At which biaxial strain in the (10-10) plane does the band gap of AlAs (wurtzite) reach 1.52 eV, within 0.02 eV? I answer this with WC calculations in FLEUR MaX-R8.1. I took crystal structures that had already been relaxed with PBEsol. I can only run the calculations at -3, -2, -1 and 0 %, so the answer must be picked from these settings.

My first run, at 0 %, gives 1.61 eV.

My first run already used a setting at one end of the range, and its value came out too high. That leaves only settings on one side, so I try -2 % next. It gives 1.38 eV.

The linear estimate from the last two runs is about -0.8 %. I use -1 %, the nearest available setting, which gives 1.53 eV.

The result lies within the tolerance, so I am done after three runs.